## Minimum direct gap among crystals of three elements

Among 11 crystals of three elements, one is sought whose minimum direct gap equals 3.6 eV, to within 0.2 eV. Candidates are calculated one after another with r2SCAN, using VASP. The atomic positions and cell shapes were taken from earlier relaxations carried out with PBEsol.

The table below gives the mean atomic mass, known in advance, for every candidate.

```
candidate  structure  mean atomic mass (u)
ScAlO3            Cm                 23.99
Si14GePb       P-42m                 42.06
NbAsO5        P4/nmm                 35.40
CrIn2O6        P-31m                 41.96
PtPb4O6         R-3c                101.81
AlGaSe3         C2/m                 66.72
Mn2SnS4         Cmmm                 50.98
TiGe2O6         C222                 32.12
YInN2           R-3m                 57.94
In2Si2O7        C2/m                 36.16
ZrTi2O6           C2                 31.44
```

Earlier results for crystals of three elements show that those with a higher mean atomic mass mostly have a smaller minimum direct gap, and this tendency guides the choice of candidates.

The first calculation concerns AlGaSe3 and yields a minimum direct gap of 0.4 eV.

As the result is too low, TiGe2O6 is chosen next, its mean atomic mass of 32.12 u being lower. It produces 4.8 eV.

A straight line through the last two results places the target at a mean atomic mass of about 41.56 u. Among the remaining candidates, CrIn2O6 comes nearest, with 41.96 u, and gives 0.8 eV.

Joining the last two results by a straight line indicates a mean atomic mass of roughly 35.07 u for the target. The nearest remaining candidate is NbAsO5 (35.40 u), which gives 3.9 eV.

According to a straight line through the two most recent results, the target corresponds to a mean atomic mass of about 36.03 u. The candidate closest to this value is In2Si2O7, with 36.16 u, and it produces 3.6 eV.

This crystal thus satisfies the condition of the search, which ends here.